We want to find the isotropic strain at which TiO2 (rutile) has a pressure of -10.9 GPa, within 0.6 GPa. The runs are done with PBEsol, using the unnamed code. We should keep in mind that runs can only be made at the following settings: +0.6, +1.2, +1.8, +2.4 and +3 %.

The first run, at +2.4 %, gives -14.0 GPa.

The value so far is too low. Since compressing the lattice raises the pressure, the next setting should lie on the side this indicates, and so we take +1.8 %, which gives -11.0 GPa.

With this the target of -10.9 GPa is reached within the tolerance, and the search ends after two runs.